### Which of the crystals of three elements reaches the wanted band gap?

Which of 9 crystals of three elements has a band gap of 1.18 eV, within 0.09 eV? We calculate the band gap one candidate at a time with r2SCAN+D4 in VASP. The crystal structures come from an earlier relaxation with PBE. For every candidate, the mean atomic mass is known in advance. The table lists it.

```
candidate        mean atomic mass (u)
MgZnO2 (Pmc2_1)                  30.4
AlGaF6 (R-3)                     26.3
Zn2TeS (P3m1)                    72.6
ZnCdO2 (P-4m2)                   52.4
Cd3TeSe2 (P3m1)                 103.8
Cd2SeS (P3m1)                    84.0
Al3GaP4 (P-43m)                  34.3
GaInSb2 (R3m)                   107.0
Sr3Se2S (P-6m2)                  75.5
```

The choice follows a trend from earlier results for crystals of three elements: where the mean atomic mass is higher, the band gap is mostly smaller. We start with Cd3TeSe2, which gives 0.49 eV. We are below the target and move to a lower mean atomic mass: Cd2SeS, at 84.0 u, yields 1.13 eV. This is the crystal in question, and the search ends after two runs.